Adjusting the share of Ta replaced by Nb to reach a required work function of TaS2 (single layer)

The aim is to find the share of Ta replaced by Nb that brings the work function of TaS2 (single layer) to 6.110 eV, with a tolerance of 0.008 eV. Runs were done with r2SCAN in the unnamed code. Only a fixed set of settings can be used for the runs, namely 0, 25, 50, 75 and 100 %.

The first run, at 0 %, gives 6.058 eV. The first run was made at an extreme of the available settings, and its result was too low. Only settings on one side therefore remain, so 25 % was tried next. This gave 6.109 eV. The target of 6.110 eV is thus met within tolerance, and the search stops here.